## Search over thickness of a film with (110) faces for a target mean nearest-neighbour distance in BP (zinc blende)

The target is a mean nearest-neighbour distance of 1.908 Å for BP (zinc blende), with a tolerance of 0.002 Å. We vary the thickness of a film with (110) faces and compute each setting with PBEsol in GPAW. The setup permits runs at 6.4, 11.2, 16 and 20.8 Å. No intermediate or further settings enter the calculation.

The first run, at 16 Å, gives 1.938 Å. We are above the target and do not yet know the direction, so we probe 11.2 Å. The result is 1.930 Å. Since the last step helps but does not reach the target, we move on to 6.4 Å and find 1.909 Å. The result meets the target of 1.908 Å within the tolerance, so the search stops here.